Selection of a crystal from films that contain titanium by its surface energy

Sought: a crystal among 14 films that contain titanium whose surface energy is 2.1 J/m², within 0.1 J/m². The surface energy is obtained with SevenNet-0 in SevenNet, for one candidate at a time.

The following table lists the candidates together with their mean nearest-neighbour distance, taken from earlier calculations.

| candidate | crystal structure | film | mean nearest-neighbour distance (Å) |
|---|---|---|---|
| TiCrO4(010) | Cmmm | 13.0 Å | 1.885 |
| TiO2(001) | rutile | 5.9 Å | 1.803 |
| TiMoSi2(010) | P2_1/m | 4.0 Å | 2.523 |
| TiNiWMo(110) | F-43m | 8.7 Å | 2.545 |
| HfTi4N4(001) | I4/m | 4.2 Å | 2.007 |
| TiN(110) | rock salt | 9.0 Å | 2.053 |
| TiGeO4(100) | Cmmm | 9.6 Å | 1.878 |
| TiSiGe(010) | C2/c | 8.3 Å | 2.597 |
| ZrTiO4(010) | P2/c | 11.0 Å | 1.939 |
| KLaTiO4(100) | P4/nmm | 3.8 Å | 2.078 |
| ZrTiNbN3(010) | Imm2 | 4.4 Å | 2.023 |
| HfTiSi2(010) | P2_1/m | 3.7 Å | 2.573 |
| ThZrTiO6(010) | Cm | 5.8 Å | 1.947 |
| TiNiSi(001) | Pnma | 14.1 Å | 2.392 |

For films that contain titanium, earlier results indicate that the mean nearest-neighbour distance and the surface energy mostly rise together. Candidates were therefore chosen on this basis.

For the first candidate, ZrTiNbN3(010), a value of 1.2 J/m² is found.

A crystal with a larger mean nearest-neighbour distance is required, as the last value is too low. TiNiSi(001), whose mean nearest-neighbour distance is 2.392 Å, yields 2.0 J/m².

The target 2.1 J/m² is thereby met, so this crystal was taken as the one looked for.